For ZnCoPb2S4 (P4/mmm), the pressure is varied until the lattice parameter c comes to 9.8868 Å within 0.0200 Å. Runs use UPET 0.3.1 with PET-OMat-S. Calculations can be run at 0, 1, 2 and 3 GPa and at no other settings.

The search starts at 0 GPa with a result of 9.9977 Å. So far the value is too high. Given that pressure usually shortens the lattice parameters, 1 GPa is run next and produces 9.8812 Å. This meets the target 9.8868 Å within the tolerance. The search ends here, after two runs.